**The formation energy of crystals of three elements and the search for a target value**

We search 11 crystals of three elements for a formation energy of −1.87 eV/atom, within 0.07 eV/atom, and calculate the formation energy for one candidate at a time with SevenNet-l3i5 in SevenNet 0.13.0.

From earlier calculations, I already know the mean nearest-neighbour distance of every candidate:

```
candidate          mean nearest-neighbour distance (Å)
Co3NiSi8 (Cmmm)                                  2.307
CoAuSi2 (Pmn2_1)                                 2.307
HfGe3O8 (P-42m)                                  1.846
ZnCu3O4 (Pmm2)                                   1.986
Si2SnO6 (C222)                                   1.660
MgZn7O8 (Pm)                                     1.999
CuSbF4 (Cmmm)                                    2.146
CdPtPb (P4/nmm)                                  2.881
Ir3RuO8 (Immm)                                   1.978
CuPd2Ge (Heusler)                                2.652
Pd3Bi2O2 (R-3m)                                  2.333
```

Earlier results for crystals of three elements show that those with a larger mean nearest-neighbour distance mostly have a higher formation energy. I use this to guide the choice.

We start with Co3NiSi8, whose formation energy comes out at −0.48 eV/atom.

With the result above the target, we turn to a smaller mean nearest-neighbour distance. The candidate Si2SnO6 has a mean nearest-neighbour distance of 1.660 Å and gives −2.27 eV/atom.

A straight line through the last two results places the target at a mean nearest-neighbour distance of about 1.805 Å. Of the remaining candidates, HfGe3O8 comes closest (1.846 Å), and it gives −1.91 eV/atom.

The search stops here, after three runs, because this crystal meets the target closely enough.